**The formation energy across crystals of space group Fmm2: a search for a set value**

Which of 9 crystals of space group Fmm2 has a formation energy of -0.216 eV/atom, within 0.050 eV/atom, is determined by calculating the formation energy of one candidate at a time with PBE+D3(BJ) in VASP. The volume per atom of each candidate is known from earlier calculations and is listed below.

| candidate | volume per atom (Å³) |
|---|---|
| InB6Sb7 | 22.6 |
| AlB6PN6 | 10.6 |
| AlB6SbN6 | 11.4 |
| AlB4N5 | 10.0 |
| BP | 15.8 |
| InB6As7 | 19.0 |
| AlIn3Bi2Sb2 | 27.8 |
| AlB6AsN6 | 10.8 |
| ZrHf2TiBr4N4 | 20.4 |

The selection relies on a trend seen in earlier results for crystals of space group Fmm2: a larger volume per atom mostly accompanies a higher formation energy.

For the first candidate, AlB4N5, the formation energy comes out as -0.701 eV/atom. This is below the target, so a crystal with a larger volume per atom is taken next: BP, with a volume per atom of 15.8 Å³. It gives 0.025 eV/atom. With the value too high, the next choice is AlB6SbN6, whose volume per atom of 11.4 Å³ is smaller. The calculation gives -0.593 eV/atom. The search concludes with no crystal identified. By the guiding rule and the values obtained in three runs, the volume per atom of the wanted crystal should lie between 11.4 Å³ and 15.8 Å³. Among the candidates not yet tried, none has a volume per atom in that range. Of the results, BP came closest, at 0.025 eV/atom.